Worked example: finding the share of Al replaced by Ga at which AlAs (rock salt) reaches a chosen lattice parameter a

Here is a search problem. For AlAs (rock salt), at which share of Al replaced by Ga does the lattice parameter a come to 5.300 Å within 0.003 Å? The runs use PBEsol in the unnamed plane-wave code. For this exercise, a calculation can be done at 0, 25, 50, 75 and 100 %, but not in between or beyond these values.

Our first try is at 25 %, and it comes out at 5.263 Å. We are below the target and need a second point to find the direction. At 75 %, the result is 5.290 Å. Using a linear estimate through the last two points gives about 94 %. The nearest setting is 100 %, and there the value is 5.302 Å. That is within the tolerance of the target, so no further runs are needed.